# Search over biaxial strain in the (001) plane for a chosen density of AlGa2SbAs2 (Cm)

At which biaxial strain in the (001) plane does the density of AlGa2SbAs2 (Cm) come to 4.960 g/cm³, within 0.010 g/cm³? This was answered with r2SCAN calculations in VASP. Runs were possible only at -2, -1, 0, +1 and +2 %.

A first calculation at 0 % returned 4.898 g/cm³.

The last value came out too low. As stretching a crystal usually lowers its density, the appropriate side was clear, and −1 % produced 4.961 g/cm³.

As this lay within the tolerance, the search stopped here, having used two runs.

Interpolated between runs, the setting for exactly 4.960 g/cm³ was about −0.98 %.